Strain along [001] under uniaxial stress required for a given volume per atom of SiPBr (Ima2)

At what strain along [001] under uniaxial stress does the volume per atom of SiPBr (Ima2) equal 26.33 Å³ to within 0.01 Å³? This is determined by PBE+D3(BJ) calculations in GPAW. The set of permitted settings is restricted to 0, +1, +2 and +3 %.

At +2 % the calculation yields 26.43 Å³. The current result is too high, and stretching a crystal usually gives it more volume. The search therefore moves to 0 %. Result: 26.33 Å³. The deviation from 26.33 Å³ is within the tolerance. The search is complete after two runs.